Finding the biaxial strain in the (001) plane that gives Hf3Ta3BC5 (Cm) a chosen strain normal to the plane

The question is which biaxial strain in the (001) plane brings the strain normal to the plane of Hf3Ta3BC5 (Cm) to -0.952 %, within 0.090 %. Calculations with PBEsol in the unnamed code answer it. Runs are possible only at -1.6, -0.8, +0.8 and +1.6 %.

The first run, at +0.8 %, gives -0.474 %. The value so far is too high. It is known that a crystal that is stretched in a plane usually gets thinner across it. This points to +1.6 %. The run there gave -0.946 %. This matches the target within the tolerance. The search ends here.